The question addressed here is which thickness of a film with (111) faces brings the band gap of Mg2Si (antifluorite) to 0.59 eV, to within 0.02 eV, and it is answered by a series of RPBE calculations with Quantum ESPRESSO. The structures used here were not relaxed in the present calculations but had previously been relaxed with PBEsol. The setup permits computations at 7.3, 11, 14.6 and 18.3 Å, and no further settings are included in the series.

We begin at 7.3 Å, where the calculation yields 0.77 eV. The extreme setting used in the first run produced a value that was too high, which leaves only one side of the range open. The run with 14.6 Å follows and gives 0.49 eV. Because the runs at 7.3 Å and 14.6 Å fall on either side of the target, the next calculation is placed at 11 Å, between them, and yields 0.59 eV. The result therefore agrees with the target of 0.59 eV within the tolerance, and no further runs are needed.